**Search over biaxial strain in the (001) plane for a chosen in-plane stress of CsCuO2 (Cmcm)**

Which biaxial strain in the (001) plane brings the in-plane stress of CsCuO2 (Cmcm) to −1.2 GPa, give or take 0.1 GPa? The answer comes from PET-MAD-S 1.6 calculations in UPET. No values are stored for settings other than -1.5, -0.75, +0.75 and +1.5 %.

The search opens with a run at −0.75 %, which gives −0.6 GPa.

It is known that more stretching needs more tensile stress. With the current value too high, the next setting is −1.5 %, and it gives −1.2 GPa. With the target of −1.2 GPa met within the tolerance, the search ends.